## Setting the mean nearest-neighbour distance of BaPd2 (cubic Laves) by variation of biaxial strain in the (001) plane

The biaxial strain in the (001) plane giving a mean nearest-neighbour distance of 3.0105 Å ± 0.0010 Å for BaPd2 (cubic Laves) is sought. Runs are made with r2SCAN in GPAW 26.7.0. Only the settings 0, +0.8, +1.6 and +2.4 % are available for calculation.

The first run is made at +0.8 %. Result: 3.0013 Å. Too low, but one run does not show which way to go. At 0 %, 3.0112 Å is obtained. The value is within the tolerance, and the search was stopped here, after two runs. Interpolation between the runs puts the exact value of 3.0105 Å at about +0.057 %.